### Finding the biaxial strain in the (001) plane that gives CdSiP2 (I-42d) a target volume per atom

The goal is the biaxial strain in the (001) plane that brings the volume per atom of CdSiP2 (I-42d) to 21.08 Å³, within 0.02 Å³. We calculate with PBEsol in VASP. Runs exist only at the following settings: -1.5, -0.75, 0, +0.75 and +1.5 %.

The search begins at 0 %, which gives 20.95 Å³.

So far the result is too low. Because stretching a crystal usually gives it more volume, the next run uses +0.75 % and obtains 21.07 Å³. This value falls within the tolerance of the target, so the search ends here after two runs.